This problem asks for the share of Br replaced by Cl that brings the lattice parameter a of LiBr (rock salt) to 5.2640 Å, within 0.0200 Å. Each run is a PBEsol calculation in Quantum ESPRESSO 7.5. A run may be performed at each of the settings 0, 25, 50, 75 and 100 %, but at no other setting.

The search begins at 75 %, where the result is 5.1612 Å.

This is below the target. To learn which way to go, a second run is made at 50 %, which gives 5.2506 Å. This lies within the tolerance of the target value, and no further runs are needed.